Crystals of space group R3m: locating a target Debye temperature

Exercise: which of 9 crystals of space group R3m has a Debye temperature of 301.87 K, within 9.00 K? The Debye temperature is calculated one candidate at a time with SevenNet-l3i5 in SevenNet 0.13.0.

Values of volume per atom for the candidates, known from earlier calculations, are given in the table.

| candidate | volume per atom (Å³) |
|---|---|
| Ti3NbCo8 | 12.4 |
| Cd5Te2SeS2 | 30.7 |
| Ga2In3AsP4 | 24.8 |
| Al4Sb2AsP | 26.0 |
| CoCu2Ag | 13.4 |
| AlCoAg | 14.9 |
| Al4AsP3 | 21.4 |
| GaCdBiTe | 35.0 |
| ZrNb2Co7Mo3 | 13.4 |

Earlier results for crystals of space group R3m show that those with a larger volume per atom mostly have a lower Debye temperature. This guides the choice of the next candidate.

A first calculation, for AlCoAg, yields a Debye temperature of 317.17 K. The value exceeds the target, so the choice moves to a larger volume per atom. Ga2In3AsP4 (24.8 Å³) gives 315.60 K. The result exceeds the target. We therefore choose Al4Sb2AsP, whose volume per atom is larger (26.0 Å³), and obtain 297.33 K. This crystal is the one sought, and the search ends.